**Searching point defects in crystals that contain selenium for a wanted maximum gap near the Fermi level**

Question: which of 11 point defects in crystals that contain selenium reaches a maximum gap near the Fermi level of 0.491 eV, to within 0.070 eV? Candidates are run one after another with HSE06 in VASP 6.6.1. The table below lists the change in volume per atom of each candidate, as found in earlier calculations.

```
candidate  crystal structure                                             defect  change in volume (%)
ZnSe             zinc blende                         Cd-doped, cell of 54 atoms                   0.9
Mo3Se4                   R-3                          I-doped, cell of 28 atoms                   1.9
Bi2SeO2               I4/mmm                                             25% Ga                  -0.3
InCuSe2                I-42d                         Pd-doped, cell of 32 atoms                  -2.2
AlCdAsSe                 R3m                         Ga-doped, cell of 28 atoms                   0.1
InAgSe2                I-42d                          P-doped, cell of 40 atoms                  -0.9
PbSe               rock salt                                           12.5% Na                  -2.7
CdSe                wurtzite                                             25% Be                 -10.6
MgSe               rock salt                         In-doped, cell of 54 atoms                   1.0
ZnHgSeS                   Cm  12.5% Au, −3% biaxial strain in the (10-10) plane                   0.8
BeSe             zinc blende                                            12.5% I                   4.6
```

Among point defects in crystals that contain selenium, a larger change in volume per atom has mostly gone with a larger maximum gap near the Fermi level in earlier results, and the search uses that as a guide.

Starting with P-doped InAgSe2, we get 0.794 eV. The result is above the target, so the next candidate should have a smaller change in volume per atom. PbSe with 12.5% Na, with -2.7 %, comes out at 0.511 eV. This crystal is the one we were after, and the search ends.